Goal: among 13 crystals of space group Pmm2, find one whose effective electron mass is 0.71 mₑ within 0.02 mₑ. Method: r2SCAN calculations in VASP 6.6.1, one candidate after another. The table below lists the minimum direct gap for each candidate. These values come from earlier calculations.

```
candidate	minimum direct gap (eV)
In3As2P	0.350
ZrSnPb2O6	3.251
Sc3Al2GaN6	1.338
ScCuSeS	1.863
Ba2TiPbO6	1.124
BaZr2PbO6	4.058
ZrHfSn2O6	2.280
CaMgAsBr	1.729
ZrHfPb2O6	2.955
NbPb2BiO6	2.002
BaSrTi2O6	2.532
MgZnPI	2.526
Al4AsP3	1.792
```

To decide which candidate to try, we use what is known about crystals of space group Pmm2. Earlier results show that those with a larger minimum direct gap mostly have a larger effective electron mass.

1. The first candidate is CaMgAsBr. Its effective electron mass comes out as 0.23 mₑ.
2. Too low. Following the rule of thumb, we pick ZrSnPb2O6, with a larger minimum direct gap of 3.251 eV. The result is 0.35 mₑ.
3. This is too low, so the next candidate should have a larger minimum direct gap. We take BaZr2PbO6, whose minimum direct gap is 4.058 eV. It gives 0.71 mₑ.

No further crystals need to be checked, because this result is within the tolerance. This crystal is the one that was looked for.